Among 12 crystals that contain germanium, the search looks for an effective hole mass of 1.536 mₑ, within 0.070 mₑ. Each candidate is calculated in turn with r2SCAN in the unnamed plane-wave code.

The table lists the band gap of every candidate, taken from earlier calculations.

| candidate | band gap (eV) |
|---|---|
| ScNbSiGeO8 (I-4m2) | 3.51 |
| GeO2 (Pbcn) | 2.81 |
| ZrTi3Ni4Ge4 (P-43m) | 0.75 |
| Cd2SiGeAs3P (P1) | 0.87 |
| Si3GeO8 (P2/m) | 4.89 |
| Cu2GePbS4 (I-4) | 0.83 |
| Ti4Pd3PtGe4 (P-43m) | 0.72 |
| MgZn2Ge3O6 (P3m1) | 0.62 |
| GeSn3O8 (C2/m) | 1.76 |
| Al3GaGeSb2Te (Cm) | 0.99 |
| SiGe5N8 (R-3m) | 2.71 |
| Zr2GeSnO8 (I-42m) | 3.19 |

Earlier results for crystals that contain germanium show that those with a larger band gap mostly have a larger effective hole mass. This guides the choice here.

The search starts with GeO2, which gives 0.951 mₑ.

Too low, so next is ScNbSiGeO8, with its larger band gap (3.51 eV). It comes out at 3.114 mₑ.

Joining the last two results by a straight line points to a band gap of about 3.00 eV. Among the rest, Zr2GeSnO8, at 3.19 eV, is closest. Its result is 2.072 mₑ.

No match found. The expected band gap runs from 2.81 eV to 3.19 eV, based on the results so far and the search rule. No untried candidate lies in this interval. The nearest result was that of Zr2GeSnO8, at 2.072 mₑ.